Using SevenNet with SevenNet-0, we search for the strain along [100] under uniaxial stress that brings the density of HfTi2WO8 (Pm) to 7.000 g/cm³ within 0.005 g/cm³. The accessible settings are restricted to -4.5, -3, -1.5 and 0 %.

Starting from 0 %, the calculation gives 6.976 g/cm³.

The value obtained so far is too low. It is known that stretching a crystal usually lowers its density, so the search moves to −1.5 % and obtains 7.003 g/cm³. The search is complete after two runs, since this value matches the target within the tolerance.